# Matching a required band gap within crystals of space group I-4m2

This section searches 14 crystals of space group I-4m2 for a band gap of 1.917 eV ± 0.200 eV. Calculations use HSEsol in VASP 6.6.1, one candidate at a time. Before the property calculations, each structure was relaxed with r2SCAN.

Mean atomic mass is already known for each candidate:

```
candidate	mean atomic mass (u)
Cd5TeSe2S2	91.17
Sc2GeTe2Se2	82.24
NbCrO4	34.82
ScNbSi2O8	26.84
In2SnTe4	122.68
ScNbO4	33.64
HfTiS4	59.10
LaNbSi2O8	34.66
HfTiO4	48.39
Ga2InSb2As	95.45
TiNbO4	34.13
YNbSi2O8	30.50
Sc2GeS4	41.54
NbAlSi2O8	25.34
```

The choice of the next candidate follows a trend seen in earlier results for crystals of space group I-4m2: a higher mean atomic mass mostly comes with a smaller band gap. For LaNbSi2O8, the first candidate, the calculation gives 3.756 eV. Since the value is above the target, Sc2GeTe2Se2 is chosen for its higher mean atomic mass (82.24 u). Result: 0.690 eV. Fitting a straight line to the last two points gives a mean atomic mass of about 63.20 u. HfTiS4, at 59.10 u, is the nearest match left. It yields 0.439 eV. With HfTiS4, the search moved away from the target, showing that mean atomic mass is not all that counts. Since the value is below the target, NbCrO4 is chosen for its lower mean atomic mass (34.82 u). Result: 1.887 eV. The crystal sought has been found, after four runs.